# Which crystal to pick among crystals that contain sulfur for a target maximum zone-centre phonon frequency without LO shift

Which of 16 crystals that contain sulfur has a maximum zone-centre phonon frequency without LO shift of 453.11 cm⁻¹, within 4.00 cm⁻¹? The maximum zone-centre phonon frequency without LO shift was calculated with Stillinger-Weber in LAMMPS, one candidate at a time.

Below are the candidates with their mean atomic mass, a property known in advance.

| candidate | structure | mean atomic mass (u) |
|---|---|---|
| Zn8TeSe3S4 | P3m1 | 63 |
| Cd3HgSe2S2 | Pmm2 | 95 |
| Cd3TeSeS | Cm | 96 |
| ZnCd4Se2S3 | Imm2 | 77 |
| Zn7Se2S5 | R3m | 55 |
| Zn7Te2Se2S3 | Imm2 | 69 |
| ZnCd3SeS3 | Pm | 72 |
| Cd4Se3S | P3m1 | 90 |
| ZnHg3S4 | Cm | 99 |
| Hg2TeS | P6_3mc | 140 |
| Zn2TeS | R3m | 73 |
| ZnHg3SeS3 | Pm | 105 |
| Zn6Te3Se2S | P3m1 | 80 |
| Cd5HgTe3S3 | P3m1 | 103 |
| Zn6Te5S | P31m | 89 |
| Hg5Se2S3 | R3m | 126 |

Earlier data on crystals that contain sulfur point the way here. Those with a higher mean atomic mass mostly show a lower maximum zone-centre phonon frequency without LO shift.

Starting with Cd4Se3S, the calculated maximum zone-centre phonon frequency without LO shift is 358.77 cm⁻¹. That is too low, so a crystal with a lower mean atomic mass comes next: Zn8TeSe3S4, with a mean atomic mass of 63 u. It gives 452.04 cm⁻¹. The search is finished: this is the crystal that was sought, found after two runs.